This entry seeks a crystal with a volume per atom of 13.9 Å³, within 1.0 Å³, among 17 crystals that contain chlorine. Each candidate is calculated in turn with PBE, using VASP. The known mean atomic masses of the candidates are as follows.

| candidate | mean atomic mass (u) |
|---|---|
| La3YCl12 (P-6) | 58 |
| Al2GaCl9 (P-3m1) | 37 |
| Cs2Ca2Br5Cl (I4/mmm) | 78 |
| Cd4Bi6ICl (C2) | 155 |
| Ba2NCl (R-3m) | 81 |
| ZnTl2I2Cl2 (P2_1) | 114 |
| CsCdI2Cl (Pmmm) | 107 |
| Sr2NCl (R-3m) | 56 |
| YTl2AuCl6 (Fm-3m) | 91 |
| Cs2InBiBr4Cl2 (I4/mmm) | 98 |
| Ti2NCl (P-6m2) | 36 |
| MgCuNCl (I-4m2) | 34 |
| Cs2SnCl6 (Fm-3m) | 66 |
| KCl (rock salt) | 37 |
| Mn2PCl (R-3m) | 44 |
| Tl2Ag2AsCl (Pmn2_1) | 122 |
| LaYCl6 (P-3) | 55 |

Earlier results for crystals that contain chlorine show that those with a higher mean atomic mass mostly have a larger volume per atom. This guides the choice of candidate.

The first candidate is Mn2PCl, with a volume per atom of 17.9 Å³. The value lies above the target, so MgCuNCl, whose mean atomic mass of 34 u is lower, is calculated next, giving 13.9 Å³. The result falls within the tolerance of the target, so this is the crystal being sought.